The question was at which strain along [001] under uniaxial stress the volume per atom of PdIr2 (I4/mmm) reached 14.684 Å³, within 0.008 Å³. I answered it with calculations using PBE in VASP. The set of settings open to calculation was -3, -2, -1 and 0 %, and nothing else.

Starting at 0 %, I got 14.785 Å³. The result so far was too high, and stretching a crystal usually gives it more volume. That pointed to -2 % as the next setting, which gave 14.682 Å³.

Since that was close enough to 14.684 Å³, no further runs were needed. If one interpolates between the runs, 14.684 Å³ exactly would fall at about -1.96 %.